We searched among 9 crystals of three elements for one with a mean nearest-neighbour distance of 2.63 Å, within 0.02 Å, calculating the mean nearest-neighbour distance of one candidate at a time with PBEsol in VASP 6.6.1.

The known mean atomic mass of each candidate is given below.

| candidate | structure | mean atomic mass (u) |
|---|---|---|
| Ba4CaO5 | I4/m | 67 |
| Eu3In4Ni4 | I-43m | 105 |
| ZrTeO | I-4m2 | 78 |
| Al3Cu2Ag | C2 | 53 |
| TiRu2W | P4/mmm | 108 |
| ZnSb2O6 | P4_2/mnm | 45 |
| HfPd2Si2 | I4/mmm | 90 |
| Si8SnC3 | C222 | 32 |
| NbTeO | Cmmm | 79 |

For crystals of three elements, earlier results indicated that a higher mean atomic mass mostly went with a larger mean nearest-neighbour distance. We used this to choose among the candidates. The first candidate was ZnSb2O6, whose mean nearest-neighbour distance came out as 2.00 Å. Since the value was below the target, the search moved to a higher mean atomic mass with TiRu2W, at 108 u, which gave 2.62 Å. The result was within the tolerance of the target, which identified this crystal as the one sought.